### Crystals that contain niobium: screening for a target mean nearest-neighbour distance

Among 10 crystals that contain niobium, we look for a mean nearest-neighbour distance of 2.2301 Å within 0.0200 Å, running MACE-MPA-0 calculations in MACE for one candidate at a time. The following table gives the known mean atomic mass for each candidate.

```
candidate                  mean atomic mass (u)
Li2TaNbSe6 (R3)                            76.2
KNaTaNbO6 (Pmm2)                           43.2
Cs2TaNbO6 (Fm-3m)                          63.6
Li2NbOsN6 (R-3)                            38.1
NbMnP (Pnma)                               59.6
RbNbO3 (cubic perovskite)                  45.3
HfTaNbSi6 (P2)                             69.0
Sr2NbBiO6 (I4/m)                           57.3
NbAlW (P-6m2)                             101.2
Nb2WCN2 (P3m1)                             68.3
```

The search relies on earlier results for crystals that contain niobium, in which a higher mean atomic mass mostly comes with a larger mean nearest-neighbour distance.

1. The search begins with Li2NbOsN6. Its mean nearest-neighbour distance is 2.0422 Å.
2. The result is too low, so we move to a crystal with a higher mean atomic mass: Sr2NbBiO6, with 57.3 u. It gives 2.1757 Å.
3. The linear estimate through the last two points is a mean atomic mass of 65.1 u. The nearest candidate still open is Cs2TaNbO6, with 63.6 u. The result is 2.2477 Å.

This crystal meets the criterion, and the search closes.